Search over thickness of a hydrogen-capped film with (110) faces for the band gap of SiGe (zinc blende)

Target: band gap of 1.53 eV for SiGe (zinc blende), within 0.05 eV. Setting to vary: thickness of a hydrogen-capped film with (110) faces. Calculations with LDA in GPAW. Geometry came from an earlier relaxation with PBE, not with the method used here. Settings are limited to 4, 5.9, 7.9 and 9.9 Å. Other values cannot be run.

Initial setting 4 Å. Got 2.17 eV.

Too high at the first run, which sat at the edge of the settings. So we can only go one way. The next run uses 5.9 Å. Result: 1.55 eV. This is within the tolerance of the target. The search ends.